At which pressure does the band gap of Ga2O3 (C2/m) come to 2.64 eV, within 0.06 eV? Calculations with PBE, run in the unnamed code, are used to answer this. Only the settings -2, -1, 0, 0.9, 2.1, 4.5, 9, 15, 22.5 and 30 GPa can be used for runs.

At 0 GPa, the first result is 2.01 eV. Too low. Since one run does not show which way to go, 4.5 GPa is tried next and gives 2.22 eV. A straight line through the last two runs reaches the target at about 13.50 GPa. The nearest available setting, 15 GPa, gives 2.65 eV. The target is reached within the tolerance, and the search is stopped.

All runs described above are listed below in the order in which they were made.

| pressure (GPa) | band gap (eV) |
|---|---|
| 0 | 2.01 |
| 4.5 | 2.22 |
| 15 | 2.65 |